### Target density for Nb3Si (Pm-3n): search over biaxial strain in the (001) plane

This search targets a density of 7.821 g/cm³, within 0.009 g/cm³, for Nb3Si (Pm-3n), varying the biaxial strain in the (001) plane. All runs use r2SCAN in VASP. Runs can be performed at -2.25, -1.5, -0.75 and 0 %, and at no other setting.

The search starts at 0 %, with a result of 7.703 g/cm³. It is known that stretching a crystal usually lowers its density. As the value was too low, the search moved to -1.5 %, and the result was 7.819 g/cm³. The result agrees with the target of 7.821 g/cm³ within the tolerance, so no further runs were made.